The task is to find the strain along [001] under uniaxial stress at which LaCu2Sn2 (P4/nmm) has a volume per atom of 21.923 Å³, within 0.020 Å³. The runs use PBE in VASP. Runs can be made only at 0, +1.5, +3 and +4.5 %. Settings in between cannot be run.

First run: +4.5 %, giving 22.233 Å³. Because stretching a crystal usually gives it more volume and the current value is too high, the next setting to try is +1.5 %. This yields 22.024 Å³. The last two runs define a straight line. It hits the target near +0.1 %. The run at 0 %, the nearest setting, gives 21.929 Å³. The tolerance is met. The search stops here.